This entry looks for the biaxial strain in the (010) plane at which TiBr2F2 (Cmmm) has a mean nearest-neighbour distance of 2.1613 Å, within 0.0010 Å. The runs use MACE-MPA-0+D3(BJ) in MACE. The choice of setting is limited to -0.8, 0, +0.8 and +1.6 %.

Starting at 0 % gives a value of 2.1522 Å.

So far the result is too low. Since stretching a crystal usually moves its atoms apart, the search moves to +1.6 %. The value there is 2.1693 Å.

The next setting comes from a straight line through the last two runs, which gives about +0.85 %. The nearest available choice is +0.8 %. The run there gives 2.1607 Å.

This lies close enough to the target of 2.1613 Å. The search stops after three runs.